### Pressure and the density of BaSrZr2O6 (R3m)

The task is to find the pressure that brings the density of BaSrZr2O6 (R3m) to 6.001 g/cm³. A deviation of up to 0.030 g/cm³ is accepted. We use PBEsol in the unnamed code. The calculations can be done at 0, 5, 10, 15 and 20 GPa only.

A first run at 0 GPa gives 5.810 g/cm³. The value so far is too low. It is known that pressure raises the density. The next run therefore used 5 GPa and gave 5.987 g/cm³. This is close enough to the target of 6.001 g/cm³. The search stops here.